Here we're looking for the biaxial strain in the (010) plane that gives Sr2ZrO4 (Pbam) a band gap of 3.601 eV, within 0.008 eV. The calculations are done with PBE in VASP 6.6.1. The runs are limited to -1, -0.5, 0, +0.5 and +1 %, with nothing in between.

The first run, at 0 %, gives 3.540 eV.
That's too low, and from one run we can't tell which way to go, so we try +1 %. It gives 3.461 eV.
A straight line through the last two runs hits the target at about -0.77 %. The nearest setting we can use is -1 %, which gives 3.618 eV.
The target lies between the results at -1 % and 0 %, so we try -0.5 %, which sits between them. It gives 3.579 eV.
No available setting hits the target. The results for -1 % and -0.5 %, which are next to each other, lie on either side of 3.601 eV, but both fall outside the tolerance. The closest is -1 %, with 3.618 eV. Linear interpolation between them gives about -0.78 %.